**Tuning the band gap of LaH2F (P6/mmm) by varying the strain along [11-20] under uniaxial stress**

The task is to find the strain along [11-20] under uniaxial stress at which LaH2F (P6/mmm) has a band gap of 2.10 eV, within 0.01 eV. For this, calculations are made with WC in SIESTA 5.4.2. For this question, the settings at which runs can be carried out are -3, -2, -1 and 0 %, and no others.

At 0 %, the first run gives 2.28 eV. The first run was made at an end of the range, and the value obtained was too high. Only the settings on one side therefore remain, so −2 % is tried next. It gives 2.17 eV. The next setting is found with a straight line through the last two runs, which meets the target at about −3.3 %. At −3 %, the nearest setting available, a value of 2.11 eV is obtained. The result is close enough to the target, 2.10 eV, and no further runs are needed. In total, three runs were made.